## Screening crystals with the rock-salt structure for a target value of Fermi velocity

This section follows a search among 8 crystals with the rock-salt structure for a Fermi velocity of 3.9 ×10⁵ m/s, within 0.3 ×10⁵ m/s, in which the candidates are calculated one at a time with revPBE in SIESTA.

The mean nearest-neighbour distance of each candidate is already known from earlier calculations and is listed in the following table.

```
candidate  mean nearest-neighbour distance (Å)
HfN                                      2.286
SiSn                                     2.858
HgS                                      2.778
SiGe                                     2.652
ZrN                                      2.309
NiH                                      1.877
NbC                                      2.250
SiPb                                     2.966
```

Previous calculations on crystals with the rock-salt structure indicate that the Fermi velocity is mostly higher where the mean nearest-neighbour distance is larger. This relation, limited to crystals with the rock-salt structure, is used to choose the next candidate. Taking HfN as the first candidate, we obtain a Fermi velocity of 10.7 ×10⁵ m/s. The value is above the target, and the next candidate is therefore NiH, whose mean nearest-neighbour distance of 1.877 Å is smaller. Its result is 3.8 ×10⁵ m/s. That agrees with 3.9 ×10⁵ m/s within the tolerance, so this crystal is the one we were looking for.